# The biaxial strain in the (111) plane that gives BaS (rock salt) a chosen mean nearest-neighbour distance

The target is a mean nearest-neighbour distance of 3.229 Å for BaS (rock salt), with a tolerance of 0.002 Å. The setting varied is the biaxial strain in the (111) plane. Each run uses revPBE in ABINIT 10.8.3. Calculations could be carried out at -1.5, -0.75, 0, +0.75 and +1.5 % and at no other settings.

Run one is at +1.5 %, with a result of 3.269 Å.

The result so far is too high. It is known that stretching a crystal usually moves its atoms apart. The next run therefore uses +0.75 %. It gives 3.259 Å.

The last two runs suggest, on a straight line, a setting of about −1.50 %. The closest available choice is −1.5 %, which gives 3.230 Å.

This is close enough to the target value of 3.229 Å. The search therefore ends.